Calculations with PET-OMat-S in UPET 0.3.1 are used to find out which biaxial strain in the (001) plane brings the density of GaAlAs2 (Cm) to 4.21 g/cm³, to within 0.01 g/cm³. Only a fixed set of settings is available for the runs, namely -1, 0, +1 and +2 %.

Starting at 0 %, the calculated value is 4.32 g/cm³. Because stretching a crystal usually lowers its density, and the value at this point is too high, it makes sense to move to +1 %. This run gave 4.27 g/cm³. Following a straight line through the last two points, the target should be reached at about +2.2 %. At +2 %, the closest setting available, the result is 4.21 g/cm³. Since this lies within the tolerance, no further runs are needed.